For NiAs (NiAs type), the volume per atom should reach 14.026 Å³, give or take 0.006 Å³. The setting varied is the strain along [11-20] under uniaxial stress, and each run uses PET-MAD-S 1.6 in UPET. Runs are available only at the following settings: 0, +0.75, +1.5 and +2.25 %.

Starting at +0.75 %, the calculation gives 14.066 Å³.
At this point the value is too high. We know that stretching a crystal usually gives it more volume. Following that, the next choice is 0 %, and the result is 14.030 Å³.
This is close enough to 14.026 Å³, so no further runs are needed.